The strain along [001] under uniaxial stress at which the uniaxial stress of SnO (Pmn2_1) equals -0.290 GPa within 0.030 GPa is sought. Calculations are carried out with PBE+D3(BJ) in VASP. Runs are possible at the following settings only: -2, -1, +1 and +2 %.

Starting at +2 %, the first result is 0.216 GPa.

The value obtained so far is too high. Since more stretching needs more tensile stress, the next run is made with -1 %, which gives -0.126 GPa.

From a linear estimate based on the last two results, the target is expected near -2.4 %. The closest setting that can be used is -2 %, where -0.291 GPa is obtained.

The target is thereby met within the tolerance, so no further runs are made.

All runs described above are listed in the table below in the order in which they were carried out.

```
strain (%)  uniaxial stress (GPa)
2                           0.216
-1                         -0.126
-2                         -0.291
```